# ScGeBiTe4 (single layer): biaxial strain in its plane needed for a given film height

For ScGeBiTe4 (single layer), the question is which biaxial strain in its plane gives a film height of 10.52 Å within 0.01 Å. Each run is an HSE06 calculation in VASP 6.6.1. The answer is limited to the computed settings, which are 0, +0.5, +1 and +1.5 %.

The first run, at 0 %, gives 10.63 Å. A value above the target at the end of the range leaves only one direction open. The run with +0.5 % comes next and gives 10.58 Å.

A straight line through the last two runs reaches the target at about +1.10 %. The nearest available setting, +1 %, gives 10.52 Å. The result lies within the tolerance, and the search stops here.